The aim is to identify, among 11 crystals that contain sodium, a crystal whose band gap is 3.14 eV within 0.10 eV. Calculations with r2SCAN in VASP are performed on one candidate at a time.

For each candidate the mean nearest-neighbour distance is known from prior calculations, as set out below.

| candidate | structure | mean nearest-neighbour distance (Å) |
|---|---|---|
| CsNaAu2 | P4/mmm | 3.155 |
| Na3TeF | Pm-3m | 2.522 |
| Na2SnPb | P6_3/mmc | 3.174 |
| Na2TaNbO6 | P4mm | 2.050 |
| Na2SrSiS4 | I-4 | 2.417 |
| NaAuCl2 | P4/mmm | 2.754 |
| NaLaHfSnO6 | F-43m | 2.191 |
| Na2CO3 | P6_3/mcm | 1.661 |
| NaTi2BiO6 | P4mm | 1.953 |
| NaLiTe2 | P6_3/mmc | 2.996 |
| NaLiSO | P3m1 | 2.013 |

Prior results for crystals that contain sodium suggest that the band gap is mostly smaller where the mean nearest-neighbour distance is larger, and the search makes use of this relation. The search begins with NaLaHfSnO6, for which the calculation gives 3.61 eV. Since the value exceeds the target, the search turns to a crystal with a larger mean nearest-neighbour distance, namely Na2SrSiS4 (2.417 Å). The result is 3.08 eV. Accordingly, this is the crystal sought, and no further candidates need to be examined.